**Matching a prescribed net spin moment per atom within crystals of space group Fm-3m**

This section identifies which of 16 crystals of space group Fm-3m has a net spin moment per atom of 1.092 μB, within 0.040 μB. The net spin moment per atom is calculated for one candidate at a time with PBE in GPAW.

Each candidate's volume per atom has been determined in earlier calculations. The values are as follows.

```
candidate  volume per atom (Å³)
FeNi3                     11.24
Cd2CoTeO6                 12.16
Ba2CoMoO6                 13.41
Fe3W                      12.57
VWCl2F6                   14.32
Ba2FeMoO6                 13.51
Ba2TaRuO6                 13.62
ZrNiF6                    16.37
K2ReCl6                   27.89
CoPb2TeO6                 13.11
CoCu3                     11.86
Li6MnCl8                  18.50
TiTl3F6                   20.22
Zr2Co21B6                 10.21
La2TiFeO6                 12.41
FeMo3                     14.79
```

Among crystals of space group Fm-3m, a larger volume per atom has in earlier results mostly gone together with a smaller net spin moment per atom, and the selection follows this relation.

The initial calculation, for Ba2FeMoO6, yields 0.400 μB.

As the result falls short of the target, the next candidate has a smaller volume per atom. This is FeNi3, at 11.24 Å³, which gives 1.115 μB.

The calculation for FeNi3 gives 1.115 μB, which meets the target of 1.092 μB. The search required two runs.